Among 13 crystals that contain zinc, one with a band gap of 0.608 eV, within 0.100 eV, was to be found. Candidates were calculated one at a time with GLLB-SC in GPAW 26.7.0. Before these calculations, the structures were relaxed with PBE.

Known values of the mean atomic mass for all candidates are listed below.

```
candidate,structure,mean atomic mass (u)
SrZn2As2,P-3m1,74
Zn2TeS,P3m1,73
Zn6Te2Se3S,P3m1,76
MgZn3O4,P-43m,36
K4ZnP2,R-3m,41
ZnS2,Pa-3,43
MgZn5O6,P3m1,37
ZnTe,P6_3mc,96
Zn3Se2S,P3m1,64
MgZnO2,R3m,30
ZnGeAsP,I2_12_12_1,61
ZnO,P4_2/mnm,41
ZnCdHgTe3,Cm,127
```

The candidates were chosen with the help of earlier results for crystals that contain zinc, in which a higher mean atomic mass mostly goes together with a smaller band gap.

1. First, ZnO was calculated, with a result of 2.289 eV.
2. To bring the result down, Zn6Te2Se3S was taken next, as its mean atomic mass of 76 u is higher. It gave 0.846 eV.
3. The result exceeded the target, and ZnTe, whose mean atomic mass was 96 u, was chosen for its higher mean atomic mass. It gave 1.757 eV.
4. The rule of thumb did not hold for ZnTe: its result lies further from the target. So more than the mean atomic mass counts, and further candidates were calculated. To bring the result down, ZnCdHgTe3 was taken next, as its mean atomic mass of 127 u is higher. It gave 0.547 eV.

The tolerance is met, so this is the crystal that was being looked for.